## Screening of films with (001) faces for electron affinity

Calculations with PBE in GPAW, made for one candidate at a time, are used to identify which of 10 films with (001) faces has an electron affinity of 2.932 eV, within 0.200 eV.

Each candidate's mean nearest-neighbour distance, from earlier calculations, appears in the table below.

| candidate | crystal structure | film | mean nearest-neighbour distance (Å) |
|---|---|---|---|
| TaNO(001) | P2_1/c | 10.3 Å | 1.98 |
| NaF(001) | rock salt | 4.7 Å | 2.34 |
| KNaSe(001) | Pnma | 8.8 Å | 2.97 |
| ZnAs(001) | Pbca | 11.5 Å | 2.45 |
| PbSe(001) | rock salt | 15.5 Å | 2.97 |
| NbNO(001) | P2_1/c | 10.3 Å | 1.94 |
| CsI(001) | – | 8 Å, Cs at the surface | 3.82 |
| KF(001) | rock salt | 13.5 Å | 2.69 |
| Ge5Se2O8(001) | – | 9 Å, Se at the surface | 1.84 |
| Ge5S2O8(001) | – | 9 Å, S at the surface | 1.82 |

Earlier results for films with (001) faces show that those with a larger mean nearest-neighbour distance mostly have a smaller electron affinity, and this guides the choice.

Calculation begins with KF(001), which gives 0.807 eV.

Too low a result leads to NbNO(001), a candidate with a smaller mean nearest-neighbour distance (1.94 Å). The calculation gives 5.165 eV.

A straight line through the last two results places the target at a mean nearest-neighbour distance of about 2.32 Å. Of the remaining candidates, NaF(001) comes closest (2.34 Å), and it gives 1.287 eV.

According to a linear estimate from the last two results, the target corresponds to a mean nearest-neighbour distance of about 2.17 Å. The nearest remaining candidate is TaNO(001), at 1.98 Å, which yields 5.056 eV.

The search ended without a match. Based on the results gathered and the rule that guided the search, the wanted crystal was expected to have a mean nearest-neighbour distance between 1.98 Å and 2.34 Å, yet none of the untried candidates fell within that range. The closest result was that of NaF(001), at 1.287 eV.